Among 12 sheets that contain tellurium, a crystal with a minimum direct gap of 0.78 eV, within 0.07 eV, is sought. Candidates are calculated one after another with PBE+D3(BJ), using the unnamed plane-wave code.

Earlier calculations provide the mean nearest-neighbour distance for every candidate. These values are given in the following table.

\begin{tabular}{lrr}
\hline
candidate & form & mean nearest-neighbour distance (Å) \\
\hline
Bi2Te3 & 2 layers & 3.097 \\
BiSb3Te3Se3 & single layer & 2.927 \\
Al2GaInTeSe3 & 2 layers & 2.498 \\
In4TeSeS2 & 2 layers & 2.597 \\
ScSbTeSe2 & single layer & 2.803 \\
CdMoTeO6 & single layer & 1.874 \\
As2Te3 & 2 layers & 2.740 \\
GaTeCl & 2 layers & 2.351 \\
Bi3Sb3Te5Se4 & 2 layers & 2.958 \\
W2TeS3 & 2 layers & 2.458 \\
Sb2Te3 & 2 layers & 3.027 \\
ZrHf2Te2S4 & 2 layers & 2.611 \\
\hline
\end{tabular}

In earlier results for sheets that contain tellurium, the mean nearest-neighbour distances and minimum direct gaps mostly move in opposite directions: a larger mean nearest-neighbour distance goes with a smaller minimum direct gap. The search draws on this.

1. The first calculation concerns ScSbTeSe2. Its minimum direct gap comes out at 0.61 eV.
2. To bring the result up, a candidate with a smaller mean nearest-neighbour distance is needed. The next calculation is for As2Te3, with a mean nearest-neighbour distance of 2.740 Å, and gives 0.59 eV.
3. The value for As2Te3 lies further from the target than before, although the rule of thumb suggested otherwise. Factors other than the mean nearest-neighbour distance therefore play a role. The search is continued. As the value is too low, a candidate with a smaller mean nearest-neighbour distance is selected, namely In4TeSeS2, with 2.597 Å. Its result is 1.15 eV.
4. From the last two results, a straight line gives a mean nearest-neighbour distance of about 2.691 Å as the estimate for the target. The candidate closest to it among those remaining is ZrHf2Te2S4 (2.611 Å), for which the calculation gives 0.85 eV.

This lies within the tolerance, and the crystal is accordingly the one being looked for.